This entry records the search for the biaxial strain in the (0001) plane at which the density of Y3InN4 (R-3m) reaches 6.735 g/cm³, within 0.020 g/cm³. Each run is a PET-OMat-S+D3(BJ) calculation performed in UPET. Calculations are available only at the following settings: -2.4, -1.2, 0, +1.2 and +2.4 %.

At 0 %, the initial calculation yields 6.516 g/cm³.

So far the result is too low. It is known that stretching a crystal usually lowers its density. The search therefore moves to -1.2 %, which yields 6.629 g/cm³.

The straight line defined by the last two runs meets the target at approximately -2.3 %. The next run is therefore made at -2.4 %, the nearest available setting, giving 6.746 g/cm³.

The result is within the tolerance, so no further run is needed. In total, three runs were made.